The effective hole mass of 12 crystals of four elements is calculated one by one with PBEsol in GPAW with local orbitals until one comes to 2.399 mₑ within 0.100 mₑ. Structures used here come from an earlier relaxation with PBE. Earlier calculations provide the band gap for all candidates, as shown here.

| candidate | structure | band gap (eV) |
|---|---|---|
| InTlBi2F8 | Cm | 3.24 |
| SiGeSn2O8 | Cmmm | 0.80 |
| TiGe2SnO6 | R3m | 1.26 |
| SiGeSn2O8 | C2 | 2.58 |
| Sc2BeP2Se | P-6m2 | 0.44 |
| KAs4IO6 | P6/mmm | 2.21 |
| Sc2BeP2S | P-6m2 | 0.31 |
| Sc2BeP2Te | P-6m2 | 0.36 |
| AlGa6As5P2 | Cm | 0.68 |
| SiGe2SnO8 | C2 | 2.77 |
| ScNbPb2O6 | Amm2 | 2.69 |
| WMoPb4O10 | Cm | 2.92 |

Among crystals of four elements, a larger band gap has mostly gone with a larger effective hole mass in earlier results. The choice of the next candidate relies on this, within crystals of four elements only.

SiGeSn2O8 (Cmmm) comes first and gives 1.453 mₑ.

This is too low, so a crystal with a larger band gap is next: TiGe2SnO6, with 1.26 eV. It gives 2.207 mₑ.

Below target, so a larger band gap is needed. KAs4IO6, at 2.21 eV, gives 1.049 mₑ.

The result for KAs4IO6 moved away from the target, against the rule of thumb, so the band gap is not all that counts. The search continues. The next candidate, WMoPb4O10, has a larger band gap of 2.92 eV and gives 2.458 mₑ.

This crystal is the one sought, and the search ends after four runs.